Selecting from crystals of space group P2_1/m by mean nearest-neighbour distance

The question is which of 11 crystals of space group P2_1/m reaches a mean nearest-neighbour distance of 2.6133 Å, within 0.0300 Å. We answer it by calculating one candidate after the other with PET-MAD-S 1.6+D3(BJ) in UPET. Each candidate's mean atomic mass is already available. The table below collects these values.

| candidate | mean atomic mass (u) |
|---|---|
| HfS3 | 69 |
| ZrSi2N4 | 29 |
| ZrS3 | 47 |
| ZrHfSe4 | 98 |
| TiS3 | 36 |
| In2SeS | 85 |
| CdBiClO2 | 78 |
| Ge2SnN4 | 46 |
| V2O5 | 26 |
| Ge2SiN4 | 33 |
| SnSeS | 77 |

Among crystals of space group P2_1/m, a higher mean atomic mass has mostly gone together with a larger mean nearest-neighbour distance in earlier results, and this guides our choice.

1. The search opens with ZrHfSe4. Its mean nearest-neighbour distance is 2.6697 Å.
2. Too high, then, and so the next candidate should have a lower mean atomic mass. We take In2SeS (85 u) and find 2.6017 Å.

This crystal meets the requirement, which completes the search.